The minimum direct gap across films with (010) faces and the search for a desired value

To identify, among 11 films with (010) faces, a crystal with a minimum direct gap of 1.34 eV to within 0.08 eV, PBEsol calculations in VASP are carried out for one candidate after another.

Earlier calculations give the mean nearest-neighbour distance of each candidate, as listed in the table below.

```
candidate	crystal structure	film	mean nearest-neighbour distance (Å)
AlGa2SbAs2(010)	Imm2	8.3 Å	2.478
Al2Ga4Sb3As3(010)	Cm	12.5 Å	2.505
ScInCu2O4(010)	C2/m	4.9 Å	1.873
AlGa2InP4(010)	Cm	5.9 Å	2.353
Cs2RbKS6(010)	Cm	11.4 Å	2.542
Li2ScBiS4(010)	C2/m	9.4 Å	2.477
Al3SbAsP(010)	Cm	4.1 Å	2.380
SnSiO4(010)	Pc	10.7 Å	1.686
AlGa2As2P(010)	Imm2	4.0 Å	2.350
SiO2(010)	Cc	8.7 Å	1.579
Y3AlO6(010)	Cm	5.2 Å	1.961
```

Among films with (010) faces, a larger mean nearest-neighbour distance has generally gone together with a smaller minimum direct gap in earlier results. The search makes use of this.

We begin with SiO2(010), which gives 1.72 eV.

As the result exceeds the target, the next candidate should have a larger mean nearest-neighbour distance. SnSiO4(010), with 1.686 Å, yields 2.87 eV.

Contrary to the rule of thumb, SnSiO4(010) has moved away from the target, and so the mean nearest-neighbour distance cannot be the only factor. We carry on with the remaining candidates. The next candidate, Al3SbAsP(010), has a larger mean nearest-neighbour distance, namely 2.380 Å, since the last result was too high. Its value is 1.85 eV.

Being too high, the result points towards a larger mean nearest-neighbour distance. The choice falls on Al2Ga4Sb3As3(010) (2.505 Å), which gives 0.57 eV.

Of the candidates not yet calculated, Li2ScBiS4(010), with a mean nearest-neighbour distance of 2.477 Å, lies nearest to the linear estimate of 2.430 Å. It gives 1.37 eV.

The result agrees with the target of 1.34 eV to within the tolerance, so this crystal is the one required.